Selection of a crystal from crystals that contain phosphorus by its mean nearest-neighbour distance

A mean nearest-neighbour distance of 2.300 Å, with a tolerance of 0.040 Å, is to be found among 12 crystals that contain phosphorus. Each candidate is calculated separately with PBEsol in VASP. The mean atomic mass is already known for every candidate and is listed below.

| candidate | structure | mean atomic mass (u) |
|---|---|---|
| K10Au2As3P | P3m1 | 65 |
| Al5AsP4 | Cm | 33 |
| Rb4ZnP2 | R-3m | 67 |
| GaP | R-3m | 50 |
| Al2In2SbAsP2 | Pmm2 | 68 |
| Al3In2As2P3 | R3m | 55 |
| MgCuPI | Pmm2 | 61 |
| Al3GaAs2P2 | P-4m2 | 45 |
| AlGa3AsP3 | Amm2 | 50 |
| InB3P2N2 | P3m1 | 30 |
| In2B2PN3 | Amm2 | 41 |
| In8Sb3As2P3 | Pm | 95 |

The choice was guided by a trend seen in earlier results for crystals that contain phosphorus: a higher mean atomic mass mostly comes with a larger mean nearest-neighbour distance.

For In2B2PN3, taken as the first candidate, 1.778 Å is obtained.

Too low a value is obtained, so the search moves to a higher mean atomic mass. Al2In2SbAsP2, at 68 u, gives 2.487 Å.

From a straight line through the two most recent results, a mean atomic mass of about 61 u is expected to meet the target. MgCuPI, with 61 u, is nearest among those left and yields 2.416 Å.

The value is too high. A candidate with a lower mean atomic mass, GaP at 50 u, was calculated next and yields 2.286 Å.

This crystal meets the tolerance and is the one that was looked for.